For InP (zinc blende), I searched for the share of P replaced by As that gives a maximum zone-centre vibration frequency of 208 cm⁻¹ within 5 cm⁻¹, using PBEsol in VASP 6.6.1. Only 0, 25, 50, 75 and 100 % can be run, and nothing in between.

I began at 25 % and got 310 cm⁻¹. That is too high, and one run does not show which direction helps, so I ran 75 % as well: 293 cm⁻¹.

Continuing in the same direction to 100 % gives 210 cm⁻¹. That is within the tolerance of the target, so the search stops here after three runs.

Each run mentioned above is listed below, in the order it was performed.

```
share replaced (%)  max. vibration at Γ (cm⁻¹)
25                                         310
75                                         293
100                                        210
```